# A search over the pressure for a target mean nearest-neighbour distance in Nb2Si3C5 (R3m)

The question here is at which pressure the mean nearest-neighbour distance of Nb2Si3C5 (R3m) reaches 1.935 Å, within 0.001 Å. Calculations with LDA in SIESTA answer it. Since the calculations can only be done at 0, 2, 4 and 6 GPa, the question really comes down to which of these settings gets closest.

I started at 6 GPa, which gives 1.924 Å. The current result is too low, and pressure usually brings the atoms closer together. Putting those two together, the next setting to try was 4 GPa. It gave 1.929 Å. A linear estimate from the last two runs suggests 1.6 GPa. I ran the nearest available setting, 2 GPa, and got 1.935 Å. Since this is within the tolerance, the search is finished, with three runs in total.

Here are the same runs again as a table, in the order they were done.

```
pressure (GPa)  mean nearest-neighbour distance (Å)
6                                             1.924
4                                             1.929
2                                             1.935
```